The volume per atom of crystals that contain gallium and the search for a target value

Among 12 crystals that contain gallium, which one has a volume per atom of 12.592 Å³ to within 0.800 Å³? We calculate the volume per atom with r2SCAN in the unnamed plane-wave code, taking one candidate at a time. The table below gives the mean atomic mass of each candidate, which is known beforehand.

| candidate | mean atomic mass (u) |
|---|---|
| Ga6SbAsP4 (Cm) | 61.58 |
| GaIn3As2P2 (Pm) | 78.25 |
| YAl2GaN4 (I4/mmm) | 33.58 |
| Al2GaInSb4 (P-4m2) | 90.69 |
| Y2ScGaN4 (Cm) | 43.56 |
| Ga3In2Sb5 (R3m) | 104.76 |
| AlGaAg2O4 (R-3m) | 47.06 |
| Ga3AlAs4 (P-43m) | 66.98 |
| GaAgSn (R3m) | 98.77 |
| Al7GaAs8 (P-4m2) | 53.62 |
| Sc2ZnGa (P4/mmm) | 56.25 |
| GaNi3 (Cu3Au type) | 61.45 |

Earlier results for crystals that contain gallium show that those with a higher mean atomic mass mostly have a larger volume per atom. We use this to guide the choice among the candidates. For YAl2GaN4, the first candidate, the calculation yields 10.561 Å³. To raise the value, the next candidate is Y2ScGaN4, with a higher mean atomic mass, namely 43.56 u. Its result is 12.809 Å³. Since the result falls within the tolerance, the search ends with this crystal.